# Locating a target band gap among crystals that contain magnesium

We want to find, among 10 crystals that contain magnesium, one whose band gap is 1.41 eV to within 0.09 eV. Each candidate is calculated in turn with PBEsol in SIESTA.

For each candidate the formation energy is already known from earlier calculations. These values are collected below.

```json
[
  {"candidate": "MgZn2 (P6_3/mmc)", "formation energy (eV/atom)": -0.18},
  {"candidate": "Mg3ZnO4 (Pm-3m)", "formation energy (eV/atom)": -2.54},
  {"candidate": "Mg3Zn2CdS6 (P3m1)", "formation energy (eV/atom)": -1.09},
  {"candidate": "BaMg2P2 (P-3m1)", "formation energy (eV/atom)": -0.99},
  {"candidate": "Mg3Zn3Se2S4 (P3m1)", "formation energy (eV/atom)": -1.02},
  {"candidate": "MgPdO2 (R-3m)", "formation energy (eV/atom)": -1.39},
  {"candidate": "Na2MgPb (P6_3/mmc)", "formation energy (eV/atom)": -0.15},
  {"candidate": "Mg3SnTe2Se2 (Pmmm)", "formation energy (eV/atom)": -0.84},
  {"candidate": "MgWSe4 (P2/c)", "formation energy (eV/atom)": -0.42},
  {"candidate": "NaMgF3 (Pnma)", "formation energy (eV/atom)": -3.36}
]
```

The choice is guided by a trend seen in earlier results for crystals that contain magnesium: a higher formation energy mostly comes with a smaller band gap. A first calculation for NaMgF3 yields a band gap of 6.73 eV. Being above the target, this points to a higher formation energy, so we try Mg3SnTe2Se2 at -0.84 eV/atom. It yields 0.00 eV. The last two results, taken along a straight line, point to a formation energy of about -1.37 eV/atom. Among those left, MgPdO2 with -1.39 eV/atom is nearest, and it gives 0.00 eV. The result is too low. Following the rule of thumb, we pick Mg3ZnO4, which has a lower formation energy of -2.54 eV/atom, and obtain 2.28 eV. Here the search comes to an end without success. According to the guiding rule and the values computed so far, the wanted crystal should have a formation energy from -2.54 eV/atom to -1.39 eV/atom, but no untried candidate lies in that range. The nearest result was that of Mg3ZnO4, 2.28 eV.